Which pressure brings Hf5MoC4 (P-3m1) to the set lattice parameter c

For Hf5MoC4 (P-3m1), the pressure is varied until the lattice parameter c is 15.7088 Å within 0.0100 Å. Each run is a PBEsol calculation in GPAW 26.7.0. Runs are possible only at 0, 2, 4, 6 and 8 GPa.

At 0 GPa the result is 15.9806 Å. Current result too high, and pressure usually shortens the lattice parameters, so the search moves to 2 GPa. Result: 15.9039 Å.

Drawing a straight line through the last two results puts the target near 7.1 GPa. Next run at 8 GPa, the nearest available, gives 15.7080 Å. Close enough to 15.7088 Å, and the search stops here.